Find the biaxial strain in the (111) plane for which the density of ZnCuRh4O8 (F-43m) equals 7.207 g/cm³, within 0.010 g/cm³. The calculations use PBE+U and run in VASP. Only the following settings can be computed: -3.6, -2.4, -1.2 and 0 %.

Start with 0 %. The calculation returns 7.042 g/cm³.

The value so far is too low. We know that stretching a crystal usually lowers its density. So the next setting is -2.4 %, on the side this points to. It gives 7.203 g/cm³.

The target of 7.207 g/cm³ is reached within the tolerance. The search ends after two runs.